**Crystals of space group P6/mmm screened for a target elastic constant C11**

The task is to find, among 11 crystals of space group P6/mmm, a crystal with an elastic constant C11 of 311 GPa, within 10 GPa. Candidates are calculated one after another with PET-OMat-S in UPET.

The mean nearest-neighbour distance of each candidate is known from earlier calculations and is listed in the following table.

```json
[
  {"candidate": "CaZn2Pd3", "mean nearest-neighbour distance (Å)": 2.69},
  {"candidate": "La2Pt3Ru3B4", "mean nearest-neighbour distance (Å)": 2.33},
  {"candidate": "Mg2ReB6", "mean nearest-neighbour distance (Å)": 1.98},
  {"candidate": "YRu3Sn2", "mean nearest-neighbour distance (Å)": 2.78},
  {"candidate": "YIn2Ru3", "mean nearest-neighbour distance (Å)": 2.80},
  {"candidate": "YPt4B", "mean nearest-neighbour distance (Å)": 2.45},
  {"candidate": "TiFe6Si6", "mean nearest-neighbour distance (Å)": 2.40},
  {"candidate": "ThRu3Si2", "mean nearest-neighbour distance (Å)": 2.57},
  {"candidate": "CaHfCu10", "mean nearest-neighbour distance (Å)": 2.54},
  {"candidate": "Ce2Pt3Ru3B4", "mean nearest-neighbour distance (Å)": 2.29},
  {"candidate": "Mg2WB6", "mean nearest-neighbour distance (Å)": 1.98}
]
```

Among crystals of space group P6/mmm, a larger mean nearest-neighbour distance has mostly been found together with a lower elastic constant C11 in earlier results. The search makes use of this. The first candidate is Mg2ReB6, and its elastic constant C11 comes out as 498 GPa. The result exceeds the target. The next candidate therefore has a larger mean nearest-neighbour distance: TiFe6Si6 (2.40 Å), which gives 273 GPa. The last two results indicate, by a linear estimate, a mean nearest-neighbour distance of roughly 2.33 Å. Among those left, La2Pt3Ru3B4 with 2.33 Å is nearest, and its result is 307 GPa. With this value the target of 311 GPa is met within the tolerance, and this crystal is taken as the one sought.